Matching a desired maximum zone-centre phonon frequency without LO shift among crystals that contain nitrogen

The task is to pick out, among 11 crystals that contain nitrogen, one with a maximum zone-centre phonon frequency without LO shift of 594.6 cm⁻¹, within 6.0 cm⁻¹. Each candidate is calculated in turn with r2SCAN in the unnamed code.

For every candidate, the mean nearest-neighbour distance is known from previous calculations, as the following table shows.

```
candidate   structure  mean nearest-neighbour distance (Å)
Sc2Ga2InN5       C2/m                               2.1545
Ti2TaC2N        P-3m1                               2.1599
HfTi2N3        I4/mmm                               2.1000
Y2ScInN4         R-3m                               2.3519
NbSi3N4         Pm-3m                               2.1560
ZrHf2C2N         P3m1                               2.2918
Ga5InN6          P3m1                               1.9569
HfTi2C2N        P-3m1                               2.1783
VWN2             Imm2                               2.1122
YGa4N5           C2/m                               2.0637
Si2GeN4         I-42d                               1.7554
```

The choice is guided by a trend seen in earlier results for crystals that contain nitrogen: those with a larger mean nearest-neighbour distance mostly have a lower maximum zone-centre phonon frequency without LO shift.

The search starts with Ti2TaC2N, which gives 661.4 cm⁻¹. The value lies above the target. A larger mean nearest-neighbour distance is needed, and HfTi2C2N, with 2.1783 Å, gives 674.4 cm⁻¹. Against expectation, HfTi2C2N takes the value away from the target. The mean nearest-neighbour distance alone cannot decide the matter, and the search goes on. Being too high, the result points towards a larger mean nearest-neighbour distance, so ZrHf2C2N is tried next. Its mean nearest-neighbour distance is 2.2918 Å, and it yields 655.6 cm⁻¹. Being too high, the result points towards a larger mean nearest-neighbour distance, so Y2ScInN4 is tried next. Its mean nearest-neighbour distance is 2.3519 Å, and it yields 597.9 cm⁻¹. This is within the tolerance of the target value, so this crystal is the answer.